Among 9 crystals with the zinc-blende structure, we look for one with a band gap of 1.10 eV, to within 0.06 eV. Candidates are calculated one after another with LDA in Quantum ESPRESSO. The geometries come from an earlier relaxation with PBE. The candidates, with their known mean atomic mass:

```
candidate  mean atomic mass (u)
InAs                         95
BN                           12
BAs                          43
AlSb                         74
AlAs                         51
GePb                        140
GaSb                         96
PtSi                        112
GaN                          42
```

Among crystals with the zinc-blende structure, a higher mean atomic mass has mostly gone with a smaller band gap in earlier results. The search uses this as a guide. For BN, the first candidate, the calculated band gap is 4.41 eV. Too high. Next is a crystal with a higher mean atomic mass, namely PtSi (112 u), which gives 0.00 eV. From the last two results, a straight line places the target near a mean atomic mass of 87 u. Nearest among those left: InAs (95 u). Result: 0.00 eV. Too low. Next is a crystal with a lower mean atomic mass, namely AlSb (74 u), which gives 1.07 eV. The tolerance is met, and the search ends with this crystal.